## A search among crystals that contain zirconium for a given density of states near the Fermi level

The aim is to find, among 14 crystals that contain zirconium, one whose density of states near the Fermi level is 0.20 states/eV per atom within 0.02 states/eV per atom. Candidates are done one at a time, with PBE in VASP.

Earlier calculations provide the volume per atom of every candidate. The table shows them.

| candidate | volume per atom (Å³) |
|---|---|
| Lu2Zr3Al3 (Amm2) | 21.9 |
| ZrH2 (I4/mmm) | 9.2 |
| Zr2Hf3C5 (C2/m) | 12.8 |
| Zr3VCN3 (Amm2) | 11.6 |
| ZrTi2MoSi4 (Pmm2) | 15.9 |
| ZrFe2 (cubic Laves) | 14.5 |
| ZrNbSnO6 (P3m1) | 11.4 |
| ZrHf2NbN4 (Pmm2) | 11.6 |
| ZrHf3N2 (Amm2) | 15.7 |
| ZrNbO4 (P4/mmm) | 10.8 |
| ZrTiInN (P-6m2) | 16.1 |
| ZrHfNb2WN5 (Imm2) | 11.2 |
| Zr2TiTaN4 (P4/mmm) | 11.2 |
| ZrPdSi2 (P4/mmm) | 15.9 |

Among crystals that contain zirconium, those with a larger volume per atom mostly have a higher density of states near the Fermi level. Earlier results show this. The search uses it. First comes ZrHf2NbN4, with a density of states near the Fermi level of 0.33 states/eV per atom. Since this exceeds the target, the search moves to a smaller volume per atom. ZrH2 has 9.2 Å³ and gives 0.21 states/eV per atom. This crystal meets the target of 0.20 states/eV per atom. The search stops here.